Question: which pressure gives ScAl3N4 (P3m1) a lattice parameter c of 9.96 Å, to within 0.02 Å? Runs with VASP at the PBEsol level settle it. We can run at 0, 4, 8 and 16 GPa and at no other setting.

At 0 GPa, the starting value is 10.25 Å. The current value is too high. Pressure usually shortens the lattice parameters, so 8 GPa is the next choice, and it gives 10.09 Å. A straight line through the last two runs reaches the target near 14.5 GPa. The nearest available setting, 16 GPa, gives 9.95 Å. The target, 9.96 Å, is met within tolerance, and the search ends.

In order of execution, the runs were as follows.

```
pressure (GPa)  c (Å)
0               10.25
8               10.09
16               9.95
```